The question was which of 14 crystals that contain vanadium comes to a mean nearest-neighbour distance of 2.514 Å, within 0.030 Å. I calculated the mean nearest-neighbour distance one candidate at a time with MACE-MPA-0 in MACE.

Below is a table of the candidates with their mean atomic mass, known in advance.

| candidate | structure | mean atomic mass (u) |
|---|---|---|
| VPbB2O6 | R-3 | 37.6 |
| VInO4 | I4_1/a | 38.3 |
| VMnPN | Cc | 37.7 |
| TaVC2 | Pmm2 | 64.0 |
| NbVNi6 | C2/m | 62.0 |
| VW2Si4Ge2 | Cm | 75.1 |
| VP2 | P6/mmm | 37.6 |
| Ti2V2PdSi3 | Pm | 48.5 |
| TaNb4VN6 | P4/mmm | 57.3 |
| Ca2VBiO6 | I4/m | 43.6 |
| Ta4VN5 | P-6m2 | 84.5 |
| NbV2WO8 | Pmmm | 42.2 |
| ZrV | Cmmm | 71.1 |
| Sr2VAsO6 | P4/mmm | 39.7 |

Earlier results for crystals that contain vanadium show that those with a higher mean atomic mass mostly have a larger mean nearest-neighbour distance, and I used this to guide the choice.

For Ti2V2PdSi3, the first one I calculated, the result was 2.452 Å. Being too low, the result pointed to a crystal with a higher mean atomic mass. That was NbVNi6, at 62.0 u, with a result of 2.532 Å. That matches 2.514 Å, so this crystal is the one the search was after.